# Selecting from crystals that contain iridium by density of states near the Fermi level

Which of 14 crystals that contain iridium has a density of states near the Fermi level of 1.099 states/eV per atom, within 0.040 states/eV per atom? The density of states near the Fermi level is calculated for one candidate at a time with PBE in VASP.

The following table lists the known mean atomic mass of every candidate.

\begin{tabular}{lrr}
\hline
candidate & structure & mean atomic mass (u) \\
\hline
Al3CoNiIr & P3m1 & 65 \\
CuIrW2 & Pmm2 & 156 \\
Al4CuIr & P4/mmm & 61 \\
PtRhIr2 & P4mm & 171 \\
TiPt2IrSi4 & Pm & 93 \\
TiAlIr2 & P4/mmm & 115 \\
Ir3Ru7 & P3m1 & 128 \\
Co2IrSi6 & I4/mmm & 53 \\
PtIr6 & R-3m & 193 \\
PtIrSiGe & Pmn2\_1 & 122 \\
TiAl2Ir & I4/mmm & 74 \\
Mn2PdIr & P4/mmm & 102 \\
PtIrSi4 & P4/mmm & 83 \\
Ni2Ir2SiGe & P-6m2 & 100 \\
\hline
\end{tabular}

For crystals that contain iridium, earlier results point to a trend: a higher mean atomic mass mostly comes with a higher density of states near the Fermi level. The choice of candidates follows it.

A first calculation, for PtIrSiGe, yields a density of states near the Fermi level of 0.151 states/eV per atom.

For PtIr6, chosen for its higher mean atomic mass of 193 u after a result that was too low, the calculation gives 1.096 states/eV per atom.

After two runs, PtIr6 gives 1.096 states/eV per atom, which meets the target.